Among 13 crystals of space group C2/m, one is sought whose density is 6.98 g/cm³, within 0.10 g/cm³. Each candidate is calculated in turn, using r2SCAN in VASP 6.6.1. The mean atomic mass is already known for all candidates. It is given in the table below.

| candidate | mean atomic mass (u) |
|---|---|
| Cu6Ag | 70 |
| Ta2Nb3As5 | 102 |
| TaGaO4 | 52 |
| Zr2HfCo6Si6 | 59 |
| Hg4SeS3 | 122 |
| TaFeO4 | 50 |
| YCu3Bi2O6 | 66 |
| Hf6TaNbC8 | 90 |
| Zr3Hf2O10 | 53 |
| HfSiGe2O8 | 40 |
| Na4PtRuSb4 | 88 |
| BaBiO3 | 79 |
| GdGa3O6 | 46 |

Earlier work on crystals of space group C2/m gives a rule. A higher mean atomic mass mostly means a higher density. The search follows this rule. Cu6Ag is the first candidate. Its density is 9.40 g/cm³. This lies above the target. A crystal with a lower mean atomic mass is tried next: HfSiGe2O8, at 40 u. The result is 6.89 g/cm³. So this crystal meets the target of 6.98 g/cm³. The search stops.